We want to know the thickness of a film with (010) faces at which NbAlO4 (Pnc2) has an ionisation energy of 7.43 eV, to within 0.02 eV. The runs below were done with LDA in SIESTA. The structures used here are not relaxed with the same method. They were relaxed earlier with PBEsol. Keep in mind that runs exist for 4.6, 6.9, 9.2 and 11.5 Å only.

We start at 9.2 Å, which gives 7.48 eV.

That is too high, and one run alone does not show which way to go, so a second run is made at 4.6 Å. It gives 8.90 eV.

This step took us away from the target, so we go to the other side, to 11.5 Å. The result is 7.43 eV.

Since this is within the tolerance, the search is complete.

Here are all the runs from this section, in the order they were made.

| thickness (Å) | ionisation energy (eV) |
|---|---|
| 9.2 | 7.48 |
| 4.6 | 8.90 |
| 11.5 | 7.43 |